The search covers 11 crystals that contain bromine. Band gap is calculated successively with r2SCAN+D3(BJ) in GPAW until a value within 0.20 eV of 2.08 eV is found. The calculations use structures previously relaxed with PBEsol.

Known values of mean atomic mass for all candidates:

```
candidate          structure  mean atomic mass (u)
CuBr             zinc blende                  71.7
K4BrF3                 Pm-3m                  36.7
K4BrCl3                Pm-3m                  42.8
Cu5AuBr6                P3m1                  82.8
Au5Br4F               I4/mmm                 132.3
Na2CuBr3               P-3m1                  58.2
CsPbBr3     cubic perovskite                 116.0
K4Br3Cl                Pm-3m                  53.9
RbPbIBrCl               Pmmm                 107.0
K2BrCl                P4/mmm                  48.4
CsKAgBiBr6             F-43m                  96.8
```

In earlier results for crystals that contain bromine, mean atomic mass and band gap mostly move in opposite directions: a higher mean atomic mass means a smaller band gap. This informs which candidate is tried. First calculated: K4BrCl3, with a band gap of 5.65 eV. Too high. Next candidate with a higher mean atomic mass: Cu5AuBr6 (82.8 u), result 0.44 eV. Fitting a straight line to the last two points gives a mean atomic mass of about 70.2 u. CuBr, at 71.7 u, is the nearest match left. It yields 0.95 eV. Linear estimate from the last two results: mean atomic mass ≈ 47.1 u. Nearest remaining candidate: K2BrCl (48.4 u), result 5.44 eV. A straight line through the last two results puts the target at a mean atomic mass of about 65.8 u. Of the candidates left, Na2CuBr3 comes nearest, at 58.2 u, and it gives 2.01 eV. The crystal sought has been found, after five runs.